For LiAuO (Fddd), the aim was to find the pressure at which the lattice parameter a reaches 7.781 Å, to within 0.003 Å. The calculations were made with PBE in SIESTA 5.4.2. Runs are possible only at the following settings: 0, 5, 10, 15 and 20 GPa.

The starting point was 0 GPa, where the result was 7.771 Å.

5 GPa was tried next, because the first run, made at the end of the range of settings, gave a value that was too low and left candidates on one side only. It gave 7.772 Å.

The value moved toward the target without reaching it. Continuing in the same direction, the run at 10 GPa gave 7.781 Å.

As this is within the tolerance, no further runs were needed. The search took three runs in total.